The search covers 14 crystals of space group Pm that contain boron. The goal is a formation energy of -0.205 eV/atom, within 0.040 eV/atom. One by one, candidates get a PET-OMat-S calculation in UPET 0.3.1. Earlier calculations supply one number per candidate: its mean nearest-neighbour distance. The table gives these numbers.

| candidate | mean nearest-neighbour distance (Å) |
|---|---|
| FePd3B4 | 1.998 |
| In3BN4 | 1.873 |
| Sc3Al3GaBN8 | 1.856 |
| AlGa2BN4 | 1.757 |
| Sc2GaBN4 | 1.802 |
| Al4Ga3BN8 | 1.826 |
| CoNi2PdB4 | 1.964 |
| Mn3CoB4 | 1.978 |
| MnNiB2P2 | 2.012 |
| In3BAs4 | 2.391 |
| Sc3B5P8 | 2.061 |
| Fe2CoPtB4 | 1.982 |
| Fe3CoB4 | 1.964 |
| CoNi3B4 | 1.958 |

For crystals of space group Pm that contain boron, earlier results point one way. When the mean nearest-neighbour distance is larger, the formation energy is mostly higher too. That helps decide which candidate to try. For Fe3CoB4, the first candidate, the formation energy is -0.361 eV/atom. That is too low. So the next crystal should have a larger mean nearest-neighbour distance. We pick MnNiB2P2, with 2.012 Å. It gives -0.044 eV/atom. A linear estimate puts the ideal mean nearest-neighbour distance at about 1.988 Å. Among those left, Fe2CoPtB4 is nearest with 1.982 Å. It gives -0.218 eV/atom. That is close enough to -0.205 eV/atom. The search among the crystals ends here.